Finding the pressure that gives Al2CdS4 (I-4) a target lattice parameter c

At what pressure does the lattice parameter c of Al2CdS4 (I-4) come to 9.9373 Å, within 0.0100 Å? To find out, we ran MACE-MPA-0 calculations in MACE 0.3.16 at several settings. Because runs can only be done at 0, 2, 4 and 6 GPa, the question has to be settled at one of these settings.

The first run, at 0 GPa, gives 10.1974 Å. Our current value is too high. Physics points the way here: pressure usually shortens the lattice parameters. Following that, we moved to 2 GPa and obtained 10.0771 Å. Drawing a straight line through the last two results puts the target near 4.3 GPa, so we run at 4 GPa, the closest setting available, and get 9.9946 Å. From a straight line through the previous two points, the target should lie at roughly 5.4 GPa. Running at the nearest setting, 6 GPa, gives 9.9307 Å. With that, the result sits within the tolerance of the target, and the search closes after four runs.